For HfPtGe (half-Heusler), the biaxial strain in the (110) plane was sought at which the minimum direct gap equalled 1.125 eV to within 0.020 eV. The minimum direct gap was calculated with PBE using FLEUR. Before these calculations, the structures were relaxed with PBEsol. Runs were possible only at the following settings: -1, 0, +1 and +2 %.

At 0 %, the initial calculation yielded 1.336 eV.

This was higher than the target. A single result did not show in which direction to move, so the calculation was repeated at +2 %, which gave 0.916 eV.

A straight line through the last two results reached the target at about +1.0 %. The nearest available setting was +1 %, which gave 1.125 eV.

As this was within the tolerance, the search stopped at that point.

All runs from the preceding account are collected in the table below, in chronological order.

```
strain (%),minimum direct gap (eV)
0,1.336
2,0.916
1,1.125
```